**Finding a target transverse speed of sound among crystals of space group Pc**

The question is which of 8 crystals of space group Pc has a transverse speed of sound of 1.03 km/s, within 0.10 km/s. The transverse speed of sound is calculated for one candidate at a time with PET-OMAD-S in UPET 0.3.1. Values of volume per atom, known for each candidate from previous calculations, are summarised in the following table.

```
candidate     volume per atom (Å³)
AlGaSbAs                      25.7
VMo3C2                        11.8
Mg2SiSnN4                     12.2
Hg2BiSbAs2                    26.7
GeSeS                         25.1
TaNbSb2                       20.7
Cd2Sn2AsP3                    25.8
Cd2Pb2TeSe2S                  25.9
```

Earlier results for crystals of space group Pc show that those with a larger volume per atom mostly have a lower transverse speed of sound. This was used to guide the choice of candidates. The first candidate is TaNbSb2, for which 2.51 km/s is obtained. Too high a value is found, so the search moves to a larger volume per atom. For Hg2BiSbAs2, with 26.7 Å³, 1.00 km/s is obtained. The target of 1.03 km/s is met within the tolerance, so this crystal is the one that was looked for.